The aim is to find the biaxial strain in the (001) plane at which Ti2SiGeO8 (Immm) has a density of 4.641 g/cm³, to within 0.006 g/cm³. Runs are made with PBEsol in VASP. The available settings are 0, +0.5, +1 and +1.5 %. Runs at other values are not possible.

Run 1 is at 0 %. It gives 4.719 g/cm³. Current value: too high. Because stretching a crystal usually lowers its density, the search moves toward +0.5 %. Result: 4.679 g/cm³. A linear estimate through the two latest runs points to about +0.98 %. Taking the nearest setting, +1 %, we obtain 4.638 g/cm³. That is close enough to the target 4.641 g/cm³, and the search ends after three runs.